The search covers 12 crystals that contain aluminium for a formation energy of -0.53 eV/atom, within 0.02 eV/atom. Each candidate is run separately with PBE+D3(BJ) in SIESTA 5.4.2.

Earlier calculations give the mean nearest-neighbour distance of each candidate:

| candidate | structure | mean nearest-neighbour distance (Å) |
|---|---|---|
| Al2CS | P3m1 | 2.04 |
| AlInP2 | F-43m | 2.43 |
| AlGaIn2Sb3As | Amm2 | 2.62 |
| Al3In3Se4S2 | Cm | 2.51 |
| Al3GaP4 | P-43m | 2.37 |
| AlInSbAs | R3m | 2.57 |
| Al5Ga3SbP7 | Cm | 2.38 |
| AlGaInSe2S | Cm | 2.45 |
| Al6Sb3As2P | P31m | 2.49 |
| AlIn7P8 | P-42m | 2.51 |
| Zn2Al3GaO8 | R-3m | 1.94 |
| Al2SbP | P-4m2 | 2.47 |

The choice is guided by earlier results for crystals that contain aluminium: a larger mean nearest-neighbour distance has mostly come with a higher formation energy.

1. The first candidate, Al2SbP, gives -0.28 eV/atom.
2. The result is too high. Next comes Al3GaP4, whose mean nearest-neighbour distance is smaller (2.37 Å). It gives -0.54 eV/atom.

With this result the search has found its crystal, after two runs.